### A chosen ionisation energy for GaP (zinc blende), reached by varying the thickness of a film with (110) faces

We look for the thickness of a film with (110) faces that brings the ionisation energy of GaP (zinc blende) to 5.89 eV (tolerance 0.01 eV), calculating with r2SCAN in GPAW 26.7.0. Before the calculations, each structure was relaxed with PBE. The available settings are 3.9, 5.8, 7.8 and 9.7 Å, and no others.

The search begins at 7.8 Å, with a result of 5.66 eV. That falls short of the target. A second run at 9.7 Å should show the direction, and it gives 5.61 eV. Since the last step led away from the target, the next run is at 5.8 Å, on the opposite side. It gives 5.68 eV. The last step helped but fell short, so we go on to 3.9 Å, which gives 5.89 eV. Good enough. The search is finished.